Finding the pressure that gives TiWO4 (Cmmm) a wanted mean nearest-neighbour distance

Question: what pressure gives TiWO4 (Cmmm) a mean nearest-neighbour distance of 1.9477 Å, within 0.0010 Å? Runs at several settings with PET-OMAD-S in UPET 0.3.1 answer it. The calculations are limited to 0, 2, 4, 6 and 8 GPa, and no other settings are possible.

The first run, at 0 GPa, gives 1.9719 Å.

Current value: too high. Because pressure usually brings the atoms closer together, the search moves toward 2 GPa. Result: 1.9655 Å.

A straight line through the last two runs reaches the target at about 7.6 GPa. The nearest available setting is 8 GPa, which gives 1.9480 Å.

That is close enough to the target 1.9477 Å, and the search ends after three runs.